The task is to find one of 9 crystals of space group Fm-3m whose formation energy is -1.640 eV/atom, within 0.100 eV/atom. The formation energy is obtained from calculations with PBEsol in SIESTA 5.4.2, made for a single candidate at a time. The table below gives the volume per atom of every candidate, taken from earlier calculations.

```json
[
  {"candidate": "K2MgZnF6", "volume per atom (Å³)": 13.126},
  {"candidate": "CuAg7", "volume per atom (Å³)": 16.078},
  {"candidate": "Cs2TeCl6", "volume per atom (Å³)": 31.623},
  {"candidate": "Ba2ZrSnO6", "volume per atom (Å³)": 14.477},
  {"candidate": "CuPt7", "volume per atom (Å³)": 14.631},
  {"candidate": "LaScAl2O6", "volume per atom (Å³)": 10.180},
  {"candidate": "Na6Se2ClO8F", "volume per atom (Å³)": 15.718},
  {"candidate": "Ba2TaAlO6", "volume per atom (Å³)": 12.591},
  {"candidate": "Ba2LuSbO6", "volume per atom (Å³)": 14.637}
]
```

For crystals of space group Fm-3m, earlier results suggest a simple guide: a larger volume per atom usually comes with a higher formation energy. The choice of candidates follows this rule.

1. Taking CuPt7 as the first candidate, we obtain a formation energy of -0.074 eV/atom.
2. This is too high, so a crystal with a smaller volume per atom comes next: LaScAl2O6, whose volume per atom is 10.180 Å³. It gives -3.348 eV/atom.
3. A linear estimate through the last two points gives a volume per atom of about 12.502 Å³ for the target. The remaining candidate closest to this is Ba2TaAlO6, with 12.591 Å³, and the calculation gives -3.257 eV/atom.
4. The value is below the target, and the next candidate is therefore Ba2ZrSnO6, whose volume per atom of 14.477 Å³ is larger. Its result is -2.941 eV/atom.

The search ends after four runs without a crystal that meets the requirement. Both the values obtained and the guiding rule indicate that a volume per atom between 14.477 Å³ and 14.631 Å³ would be needed, yet no untried candidate has a volume per atom in that range. Of the crystals examined, Ba2ZrSnO6 came nearest, with -2.941 eV/atom.